### Finding the number of layers at which In2SeS (R3m) reaches the wanted band gap

Goal: the number of layers at which the band gap of In2SeS (R3m) reaches 1.74 eV, within 0.05 eV. Calculations with PBE+D3(BJ) in GPAW 26.7.0 answer this. Runs are possible only at 1, 2, 3 and 4 layers.

The first run, at 4 layers, gives 0.69 eV.

Result of the first run: too low, at the end of the range of settings. The search therefore continues on the one remaining side, with 3 layers, which gives 0.87 eV.

Still short of the target after a step in the right direction. The next run, at 2 layers, gives 1.16 eV.

The last step went the right way but not far enough, so the next run is at 1 layer, further on. It gives 1.72 eV.

The target, 1.74 eV, is met within tolerance. Search complete.